## Finding the share of Mg replaced by Ca that gives MgSe (zinc blende) a chosen maximum zone-centre vibration frequency

Here we search for the share of Mg replaced by Ca that brings the maximum zone-centre vibration frequency of MgSe (zinc blende) to 224.56 cm⁻¹, to within 4.00 cm⁻¹. Each trial is a calculation with PBEsol in the unnamed plane-wave code. Only 0, 16.7, 66.7, 83.3 and 100 % are available as settings for the runs, and any answer must be chosen from among them.

We begin with a first run at 16.7 %, which gives 292.08 cm⁻¹. That lies above the target, and one run alone cannot tell us the direction. A second run at 66.7 % gives 268.67 cm⁻¹. The value moved toward the target without reaching it, so we take a further step to 83.3 %. The result is 256.34 cm⁻¹. We moved the right way, but the target has not been reached yet. The next run, further on at 100 %, gives 223.76 cm⁻¹. This is close enough to 224.56 cm⁻¹ to count as a match, so no further runs are needed. In total we made four runs. Between the runs, the value would pass through exactly 224.56 cm⁻¹ at about 99.6 %, according to interpolation.